### Tuning the minimum direct gap of MgTe (wurtzite) by biaxial strain in the (11-20) plane

Question: at which biaxial strain in the (11-20) plane does the minimum direct gap of MgTe (wurtzite) reach 2.82 eV, within 0.02 eV? Calculations with r2SCAN+rVV10 in VASP answer it. Runs can be made only at 0, +0.8, +1.6 and +2.4 %. Settings in between cannot be run.

First run: 0 %, giving 3.15 eV. A value that is too high at an end setting leaves one direction open. The search takes that direction. +0.8 % gives 3.05 eV.

Draw a straight line through the last two results. It meets the target at roughly +2.64 %. Next run: +2.4 %, giving 2.83 eV. That meets the tolerance, and the search stops after three runs.